## Finding the biaxial strain in the (0001) plane that gives NbN (NiAs type) the wanted minimum optical phonon frequency

Using PBEsol in VASP, we look for the biaxial strain in the (0001) plane at which the minimum optical phonon frequency of NbN (NiAs type) equals 166 cm⁻¹ to within 1 cm⁻¹. Keep in mind that calculations are available only at -1, -0.5, 0, +0.5 and +1 %, so the answer has to be one of these settings.

We start at 0 % and obtain 176 cm⁻¹. Too high. To learn which direction helps, we make a second run at −1 % and obtain 185 cm⁻¹. Fitting a straight line to the last two results suggests +1.11 %. Rounding to the nearest available setting, we run +1 % and get 166 cm⁻¹. That is within the tolerance, which ends the search after three runs.